We want to find the pressure at which ThAu2 (P6/mmm) has a Fermi velocity of 5.35 ×10⁵ m/s, to within 0.01 ×10⁵ m/s, using r2SCAN calculations in VASP. Calculations are available only at the following settings: 0, 1.5, 3, 4.5 and 6 GPa.

A first calculation at 0 GPa yields 5.18 ×10⁵ m/s. The opening run was placed at the edge of the range of settings. Its result fell short of the target, which leaves only the settings on one side to explore. Moving to 3 GPa gives 5.30 ×10⁵ m/s. Following a straight line through the previous two results leads to about 4.2 GPa, so the next run is at 4.5 GPa. It gives 5.35 ×10⁵ m/s. That is close enough to the target of 5.35 ×10⁵ m/s, and the search stops.